Finding the biaxial strain in the (001) plane at which SnSiO4 (Cmmm) reaches a target density

In this protocol the biaxial strain in the (001) plane is varied until the density of SnSiO4 (Cmmm), calculated with PBEsol in VASP 6.6.1, matches 5.867 g/cm³ within 0.009 g/cm³. Runs are available at 0, +0.8, +1.6 and +2.4 % and at no other setting.

The first run, at +2.4 %, gives 5.674 g/cm³. As the current result is too low and stretching a crystal usually lowers its density, the search continues on the side this indicates, with +1.6 %. That run gives 5.737 g/cm³.

The linear estimate from the last two runs places the target at roughly -0.05 %, so the next run is made at 0 %, the nearest setting available. It gives 5.862 g/cm³. That is close enough to the target, so the search stops at this point, having taken three runs.